**Formation energy of crystals that contain tellurium: search for a target value**

To find which of 15 crystals that contain tellurium has a formation energy of -0.21 eV/atom within 0.03 eV/atom, candidates are calculated singly with PBEsol+D3(BJ) in GPAW 26.7.0.

Below, each candidate is listed with its known mean atomic mass.

| candidate | structure | mean atomic mass (u) |
|---|---|---|
| Li2Ga2TeSe3 | C2 | 64.7 |
| Ga8Te2Se3S3 | P3m1 | 71.6 |
| MgCd3TeSe3 | P3m1 | 90.8 |
| Ga4Te2SeS | P3m1 | 80.6 |
| AlAgTe2 | I-42d | 97.5 |
| Zn4TeSe2S | P3m1 | 72.4 |
| Hg4TeSe3 | P-43m | 145.9 |
| Cd3SnTeSe3 | P3m1 | 102.6 |
| Li2Ga2TeS3 | C2 | 47.1 |
| Al4TeSe2S | P3m1 | 53.2 |
| Cd3HgTeSe3 | P3m1 | 112.8 |
| ZnCdHgTe3 | P3m1 | 126.9 |
| HgTe | P6_422 | 164.1 |
| K2Ga2TeSO2 | Pmm2 | 51.2 |
| ZnCd3TeSe3 | P3m1 | 95.9 |

Among crystals that contain tellurium, a higher mean atomic mass has mostly gone with a higher formation energy in earlier results. The search uses this to pick the next candidate.

The first candidate is MgCd3TeSe3, with a formation energy of -0.55 eV/atom.

With the value too low, the next candidate is ZnCdHgTe3, with a higher mean atomic mass (126.9 u). It yields -0.21 eV/atom.

The search ends with this crystal, which meets the target of -0.21 eV/atom after two runs.